### Which of the crystals that contain lutetium has the desired mean nearest-neighbour distance?

The task is to find, among 12 crystals that contain lutetium, a crystal with a mean nearest-neighbour distance of 2.002 Å, give or take 0.030 Å. Calculations with MACE-MPA-0, carried out in MACE, are made for one candidate after another.

Each candidate's mean atomic mass, known beforehand, appears in the table that follows.

```
candidate              mean atomic mass (u)
LuYTl6 (P4/mmm)                      186.27
LuS (rock salt)                      103.52
LuScAl2O6 (Fm-3m)                     36.99
LuAlAu (half-Heusler)                132.97
La4LuYO9 (Cm)                         64.23
LuY2N3 (Immm)                         65.80
Lu2Sn2O7 (Fd-3m)                      63.58
LuHf2TaO8 (I-4)                       70.07
LuNbO4 (Pmc2_1)                       55.31
Lu2ZnS4 (spinel)                      77.65
Lu2CuO4 (I4/mmm)                      68.21
Lu3InN4 (C2/m)                        86.97
```

Among crystals that contain lutetium, a higher mean atomic mass has mostly gone together with a larger mean nearest-neighbour distance in earlier results, and the search uses this to decide which candidate to try.

For the first candidate, Lu2ZnS4, the mean nearest-neighbour distance is found to be 2.478 Å. Since the value lies above the target, we turn to a crystal with a lower mean atomic mass, namely LuScAl2O6 with 36.99 u, and obtain 1.974 Å. This crystal is therefore the one the search was looking for.